For TiNbRu2 (Heusler), the pressure is to be found at which the mean nearest-neighbour distance equals 2.672 Å within 0.003 Å. To this end, a series of calculations is performed in SevenNet 0.13.0 with SevenNet-0. Runs were possible at 0, 5, 10 and 15 GPa only, and the discussion below is confined to these settings.

A first run is made at 0 GPa, yielding 2.717 Å. At 5 GPa, the calculation gives 2.697 Å. This setting was selected because the preceding value was too high and because pressure usually brings the atoms closer together.

From the last two runs, a linear estimate gives about 11.2 GPa. Of the available settings, 10 GPa lies closest, and it yields 2.679 Å. The last step moved the value in the right direction but not far enough. The next calculation is therefore made further on, at 15 GPa, and gives 2.662 Å. A linear interpolation between the results for 10 GPa and 15 GPa suggests that the target of 2.672 Å would be reached at approximately 12.1 GPa. These two settings are neighbours, however, and neither yields a result within the tolerance, so the search ends without a match. The closer of them is 10 GPa, with 2.679 Å.